**On the biaxial strain in the plane normal to [001] required for a prescribed shortest interatomic distance of SnSe2 (CdI2 type)**

We determine the biaxial strain in the plane normal to [001] at which the shortest interatomic distance of SnSe2 (CdI2 type) reaches 2.692 Å to within 0.002 Å, using PBE+D3(BJ) calculations performed with the unnamed plane-wave code. In the present work, only the settings -4.26, -3.68, -1.91, -1.18, 0, +0.97 and +1.16 % were accessible to calculation.

At 0 %, the first result is 2.730 Å. The value obtained so far is too high. Since stretching a crystal usually moves its atoms apart, the next run used −1.91 %, which gave 2.710 Å. A straight line through the last two runs reaches the target at approximately −3.63 %. The nearest available setting, −3.68 %, gives 2.693 Å. This value lies within the tolerance, and the search therefore ends after three runs.